Calculations with r2SCAN+rVV10 in VASP 6.6.1, done one candidate at a time, are used to find which of 16 crystals that contain zinc has a band gap of 4.385 eV within 0.100 eV. All structures were first relaxed with PBEsol. Below, the candidates appear with their mean atomic mass, which is known in advance.

| candidate | structure | mean atomic mass (u) |
|---|---|---|
| ZnCdSnO4 | Pmc2_1 | 51.5 |
| ZnO | rock salt | 40.7 |
| MgZn4S5 | I-4 | 44.6 |
| ZnCu | R-3m | 64.5 |
| ZnNiTe2 | R3m | 94.8 |
| YZnPt | I4mm | 116.5 |
| ZnCuRh4O8 | F-43m | 47.8 |
| ZnS | wurtzite | 48.7 |
| MgZnGe2O6 | R3 | 33.1 |
| ZnHgSiSe4 | I-4 | 87.1 |
| Mg5ZnO6 | C2/m | 23.6 |
| ZnIn4CdO8 | F-43m | 54.6 |
| YZnAu | I4mm | 117.1 |
| CaZnO2 | Pmmn | 34.4 |
| ZnHgO2 | P3m1 | 74.5 |
| Zn2TeSe | P-4m2 | 84.3 |

For crystals that contain zinc, earlier results show that the band gap is mostly smaller where the mean atomic mass is higher. This rule guides which candidate comes next.

1. ZnO comes first. Its band gap is 1.519 eV.
2. Since the result falls short of the target, MgZnGe2O6 follows, its mean atomic mass being lower at 33.1 u. The result is 3.590 eV.
3. With the result too low, Mg5ZnO6 is chosen for its lower mean atomic mass of 23.6 u. It returns 4.317 eV.

This crystal matches the target of 4.385 eV and is the one that was looked for. The search ends after three runs.